### Finding the pressure at which AlN (wurtzite) reaches a set volume per atom

For AlN (wurtzite), find the pressure at which the volume per atom comes to 9.9 Å³ within 0.1 Å³. Each run is a calculation with PBE in the unnamed code. The setting must be one of 0, 2.1, 15 and 22.5 GPa, as no other runs are possible.

At 0 GPa, the first run gives 10.6 Å³. Known from physics: pressure lowers the volume per atom. With the current value too high, the search moves to 2.1 GPa and obtains 10.5 Å³. A straight line through the last two runs reaches the target at about 14.7 GPa. The nearest available setting is 15 GPa, which gives 9.9 Å³. This meets the target: 15 GPa gives 9.9 Å³, after three runs.

For reference, here are all the runs in the sequence in which they were made.

```
pressure (GPa)  volume per atom (Å³)
0                               10.6
2.1                             10.5
15                               9.9
```